### Finding the pressure that gives MgMoN2 (P6_3/mmc) the wanted lattice thermal conductivity at 300 K

At which pressure does the lattice thermal conductivity at 300 K of MgMoN2 (P6_3/mmc) reach 72.2 W/(m K), within 1.0 W/(m K)? We answer this with calculations using PET-OMat-S in UPET. The available settings are 0, 4, 8, 12 and 16 GPa, and runs can only be done at these values.

Our first run is at 0 GPa. It gives 50.3 W/(m K). Here is what we know so far: the first run used the end of the range, and its value is too low. The remaining settings all lie on one side of it. Trying 8 GPa next, we get 65.1 W/(m K). A linear estimate based on the last two runs points to about 11.8 GPa. At 12 GPa, the nearest available setting, the result is 72.1 W/(m K). This falls within the tolerance, so the search is finished.